The question was which of 12 crystals of space group P4/mmm would give a longitudinal speed of sound of 6.51 km/s, with a tolerance of 0.08 km/s. Candidates were calculated one after the other with SevenNet-l3i5 in SevenNet 0.13.0. The volume per atom of each candidate was already known from earlier calculations and is listed below.

| candidate | volume per atom (Å³) |
|---|---|
| GeSnS2 | 22.701 |
| Sr2AlBiO6 | 13.466 |
| Ba2CeNbO6 | 16.259 |
| LiInO | 13.456 |
| BaTaAsO2 | 17.943 |
| V2FeRu | 12.761 |
| HfV3N4 | 9.562 |
| NbSe2F | 26.385 |
| SrAl2PbO6 | 11.226 |
| Zr2CuPt | 18.179 |
| YInP2 | 22.170 |
| Mn2Ni5Pt | 12.032 |

We used a trend seen in earlier results for crystals of space group P4/mmm: a larger volume per atom mostly went with a lower longitudinal speed of sound.

The calculation for the first candidate, GeSnS2, gave 4.55 km/s. Since the value was too low, the next candidate had a smaller volume per atom. This was Mn2Ni5Pt, with a volume per atom of 12.032 Å³, and it gave 5.08 km/s. Because the last result was too low, HfV3N4, with a smaller volume per atom of 9.562 Å³, was calculated next and gave 7.33 km/s. From the last two results, a linear estimate pointed to a volume per atom of about 10.462 Å³. Among the remaining candidates, SrAl2PbO6 was closest, with 11.226 Å³, and its result was 5.99 km/s. After four runs, the search was stopped. The results and the search rule placed the volume per atom of the wanted crystal between 9.562 Å³ and 11.226 Å³, and no remaining candidate had a value there. Of the crystals computed, SrAl2PbO6 came closest, with 5.99 km/s against the target of 6.51 km/s.